Which of 10 crystals that contain magnesium has a band gap of 3.75 eV, within 0.10 eV? We calculate the band gap candidate by candidate with PBE+D3(BJ) in Quantum ESPRESSO. Before these calculations, we relax the crystal structures with PBEsol.

For each candidate we already know the mean atomic mass, given below:

| candidate | structure | mean atomic mass (u) |
|---|---|---|
| MgZn3O4 | Imm2 | 35.6 |
| MgHgSbBr | R3m | 106.6 |
| MgHgSe2 | P3m1 | 95.7 |
| NaMgHBr2 | Pmmm | 41.6 |
| MgSiO3 | C2/m | 20.1 |
| MgCdSn2O6 | R3 | 47.0 |
| Mg3ZnSi4N8 | P1 | 22.7 |
| MgCdTe2 | I-42d | 98.0 |
| Mg5Cd2Hg3TeSeS8 | Pm | 70.6 |
| MgZn2CdSe4 | Pm | 72.9 |

Among crystals that contain magnesium, a higher mean atomic mass has mostly gone together with a smaller band gap in earlier results, and the search makes use of this.

For MgCdTe2, the first candidate, we obtain a band gap of 1.61 eV.

To raise the result, we pick MgCdSn2O6, whose mean atomic mass is lower at 47.0 u. The calculation gives 1.80 eV.

This is too low, so we take a crystal with a lower mean atomic mass next: MgSiO3, whose mean atomic mass is 20.1 u. It gives 4.65 eV.

From a linear estimate through the last two points, the target lies at a mean atomic mass of about 28.6 u. Mg3ZnSi4N8, at 22.7 u, comes closest and returns 3.79 eV.

The value meets the target of 3.75 eV within the tolerance, so this crystal is the one we want.